**Search over pressure for a target lattice parameter a in HfNbN2 (Imma)**

We have been determining, by calculation with PET-OMat-S in UPET 0.3.1, which pressure gives HfNbN2 (Imma) a lattice parameter a of 6.331 Å to within 0.003 Å. The set of settings we were able to run comprises 0, 2.5, 5 and 10 GPa and nothing else.

A first run at 0 GPa yielded 6.368 Å. The value obtained so far was too high, and since pressure usually shortens the lattice parameters, the search moved to 2.5 GPa, which gave 6.350 Å. A straight line through the last two runs reaches the target at about 5.1 GPa. The nearest available setting is 5 GPa, and the run there gave 6.333 Å. That is close enough to the target of 6.331 Å, and no further runs were needed.

All of the runs described above appear in the next table, listed in the sequence in which they were made.

| pressure (GPa) | a (Å) |
|---|---|
| 0 | 6.368 |
| 2.5 | 6.350 |
| 5 | 6.333 |